At which biaxial strain in the (0001) plane does Co6WMo (P-6m2) attain an in-plane stress of 4.539 GPa, within a tolerance of 0.500 GPa? Calculations with PET-OMat-S in UPET 0.3.1 are used to answer this. Runs can be carried out at -1, -0.5, +0.5 and +1 % only.

A first calculation is carried out at -0.5 %. It gives -2.616 GPa. With the value too low, the relation that more stretching needs more tensile stress determines the side on which to continue. The run at +0.5 % returns 2.425 GPa. A straight line through the last two runs reaches the target at about +0.92 %. The nearest available setting is +1 %, which gives 4.830 GPa. The result matches the target within the tolerance, and the workflow stops after three runs.